### The biaxial strain in its plane at which Sb2Te3 (single layer) reaches a target mean nearest-neighbour distance

The aim of this experiment is to find the biaxial strain in its plane at which Sb2Te3 (single layer) has a mean nearest-neighbour distance of 2.974 Å, with a tolerance of 0.001 Å. The runs use LDA in GPAW. We can perform runs at -1, -0.5, 0, +0.5 and +1 %, but at no other settings.

The first run, at 0 %, gives 2.983 Å.

The present result is too high, and stretching a crystal usually moves its atoms apart. This points to -1 % as the next setting. There the value comes out at 2.974 Å.

This value satisfies the tolerance, so the protocol stops at this point.